## Dependence of the volume per atom of Al7NiPt2Ru4 (P4mm) on pressure

The question is at which pressure the volume per atom of Al7NiPt2Ru4 (P4mm) comes to 12.90 Å³ to within 0.04 Å³. It is answered by calculations with PET-OMat-S in UPET 0.3.1. Only the settings 0, 4, 8 and 12 GPa are available for the calculations.

At 4 GPa the first result is 13.35 Å³. At this stage the result is too high, and pressure lowers the volume per atom. Setting 12 GPa is therefore run next. It gives 12.88 Å³. This meets the target of 12.90 Å³ within the tolerance, and the search stops here.